The question addressed here is which strain along [100] under uniaxial stress gives NbAs (I4_1md) a density of 8.137 g/cm³, with a tolerance of 0.005 g/cm³. The answer is obtained from PBEsol calculations in VASP 6.6.1. The set of admissible settings is restricted to -1.5, 0, +1.5 and +3 %.

Starting at 0 %, the value obtained is 8.127 g/cm³. At this stage the result is too low. It is known that stretching a crystal usually lowers its density. The search therefore moves to -1.5 %, where the calculated value is 8.152 g/cm³. Since -1.5 % and 0 % are neighbours and their results fall on either side of 8.137 g/cm³ without meeting the tolerance, no further setting remains to be tried. Of the two, 0 % comes closest, with 8.127 g/cm³. Interpolating linearly gives an estimate of about -0.6 %.